How the biaxial strain in the (001) plane is chosen to give Ca3SiSe (Imma) a wanted minimum direct gap

A value of the biaxial strain in the (001) plane is looked for at which the minimum direct gap of Ca3SiSe (Imma) lies within 0.02 eV of 1.21 eV. The calculations are done in GPAW with GLLB-SC. The structures were not relaxed in these calculations. They had already been relaxed with r2SCAN. Runs are restricted to a fixed set of settings, namely -3, -2, -1 and 0 %.

A value of 1.51 eV is found in the first run, which is made at 0 %. The search was started at an extreme setting, and the result came out too high. Only one direction is left open. With -1 %, the next run yields 1.41 eV. If a straight line is drawn through the last two results, the target is reached at about -3.0 %. The run is made at the nearest available setting, -3 %, and gives 1.20 eV. The target is therefore met within the tolerance, and the search ends here after three runs.